Target: a band gap of 0.89 eV for W4TeSe7 (P3m1), within 0.01 eV. The biaxial strain in the (0001) plane is varied. Runs use HSE06@PBE in GPAW. Before these calculations, all structures had been relaxed with PBE+D3(BJ). Runs are available only at 0, +1, +2 and +3 %.

First run: +2 %, giving 1.06 eV. Too high. A second run at 0 % shows which way to go. It gives 1.10 eV. Moving in that direction does not help. At +3 %, on the other side, the result is 0.89 eV. That is close enough to 0.89 eV. Search done after three runs.